For P (Cmce), the biaxial strain in the (010) plane giving a volume per atom of 17.95 Å³ within 0.03 Å³ is sought by calculation (PBE+D3(BJ), Quantum ESPRESSO). Settings that can be run are limited to -0.5, 0, +0.5 and +1 %.

Initial setting −0.5 %. Result: 17.44 Å³. So far the value is too low. The next run uses 0 %, chosen because stretching a crystal usually gives it more volume. It gives 17.61 Å³.

The last two runs, joined by a straight line, put the target near +1.00 %. At +1 %, the nearest setting, the result is 17.95 Å³. That meets the target 17.95 Å³ within tolerance. Search stopped after three runs.